Our question concerns ScInN2 (R-3m): which biaxial strain in the (0001) plane yields an in-plane stress of -10.0 GPa within 0.9 GPa? We proceed by running PBEsol calculations in VASP. Calculations are available only at -2, -1, +1 and +2 %, so the answer has to be one of these settings.

The search opens with a run at +1 %, which gives 4.2 GPa. At present the result is too high. We know that more stretching needs more tensile stress, and this points towards -2 %. That setting gives -9.5 GPa. We have thus reached -10.0 GPa within the tolerance, and the search finishes here.